Screening crystals that contain cadmium for a target maximum zone-centre phonon frequency without LO shift

Goal: find which of 14 crystals that contain cadmium has a maximum zone-centre phonon frequency without LO shift of 352 cm⁻¹, within 7 cm⁻¹. The maximum zone-centre phonon frequency without LO shift is calculated for one candidate at a time with Stillinger-Weber in LAMMPS 22 Jul 2025. Known mean nearest-neighbour distance of the candidates, taken from earlier calculations:

| candidate | structure | mean nearest-neighbour distance (Å) |
|---|---|---|
| Cd4HgTe5 | Imm2 | 2.80 |
| Zn5Cd2SeS6 | R3m | 2.38 |
| Cd6Te3SeS2 | P31m | 2.62 |
| Zn3CdHg2Te6 | Cm | 2.69 |
| Cd7HgSe8 | Cm | 2.62 |
| Cd2SeS | R3m | 2.55 |
| Cd3HgSe2S2 | Pmm2 | 2.57 |
| Zn2Cd4Se3S3 | P3m1 | 2.48 |
| Cd3Hg3Se2S4 | Cm | 2.54 |
| ZnCd4Te3S2 | R3m | 2.61 |
| Zn4CdTeSe4 | Imm2 | 2.50 |
| Zn2Cd2Se3S | Pm | 2.45 |
| ZnCdHg2S4 | Cm | 2.44 |
| Cd4SeS3 | P3m1 | 2.53 |

Earlier results for crystals that contain cadmium show that those with a larger mean nearest-neighbour distance mostly have a lower maximum zone-centre phonon frequency without LO shift. This guides the choice. First candidate: Zn3CdHg2Te6, with a maximum zone-centre phonon frequency without LO shift of 269 cm⁻¹. That is below the target, so the next candidate should have a smaller mean nearest-neighbour distance: Cd3HgSe2S2, whose mean nearest-neighbour distance is 2.57 Å. It gives 371 cm⁻¹. Linear estimate from the last two results: a mean nearest-neighbour distance of about 2.59 Å. Next is ZnCd4Te3S2 (2.61 Å), the closest left, with 353 cm⁻¹. Found after three runs: this crystal is within the tolerance of the target value.